Identifying a crystal with a prescribed Fermi velocity among crystals of space group I4/mmm

Calculations with PBEsol+SOC in FLEUR MaX-R8.1 are used to find, among 10 crystals of space group I4/mmm, a crystal with a Fermi velocity of 4.023 ×10⁵ m/s, within 0.300 ×10⁵ m/s. The candidates are treated one at a time. Structural relaxation had been carried out beforehand with PBEsol, and the resulting structures were used without further change.

Values of the mean atomic mass, available beforehand for every candidate, are collected in the table below.

| candidate | mean atomic mass (u) |
|---|---|
| NbPd3 | 103.0 |
| TiW2 | 138.5 |
| LiAg3 | 82.6 |
| NbAl3 | 43.5 |
| NbNi3 | 67.2 |
| Sn | 118.7 |
| WMo2 | 125.2 |
| TiMo2 | 79.9 |
| Zr2Ag | 96.8 |
| Pt2Si | 139.4 |

The choice of candidates draws on earlier results for crystals of space group I4/mmm, which indicate that a higher mean atomic mass mostly goes together with a higher Fermi velocity.

1. For LiAg3, the first crystal considered, the Fermi velocity comes out as 10.680 ×10⁵ m/s.
2. To lower the result, a candidate with a lower mean atomic mass is selected, namely NbAl3 (43.5 u). It yields 2.860 ×10⁵ m/s.
3. Since the result falls short of the target, the next candidate is chosen with a higher mean atomic mass. This is NbNi3, with a mean atomic mass of 67.2 u, and its calculation yields 4.020 ×10⁵ m/s.

The deviation from the target lies within the tolerance. This crystal is accordingly the one sought, found after three runs.